Using PBEsol in the unnamed plane-wave code, the biaxial strain in the (0001) plane is varied until the phonon-limited resistivity at 300 K of WC (WC type) lies within 0.20 μΩ cm of 11.42 μΩ cm. Runs are possible at 0, +1, +2 and +3 % only, so the answer has to be one of these settings.

A first run is made at 0 % and gives 11.14 μΩ cm. Starting at the edge of the range produced a result that was too low. The search therefore continues on the one remaining side with +2 %, for which the calculation gives 12.63 μΩ cm.

Next comes +1 %, lying between 0 % and +2 %, whose results enclose the target. It gives 11.89 μΩ cm. Between 0 % and +1 %, two neighbouring settings, the result passes through 11.42 μΩ cm, but neither one lies within the tolerance. The nearest result is 11.14 μΩ cm for 0 %. A straight line between them would reach the target at roughly +0.4 %.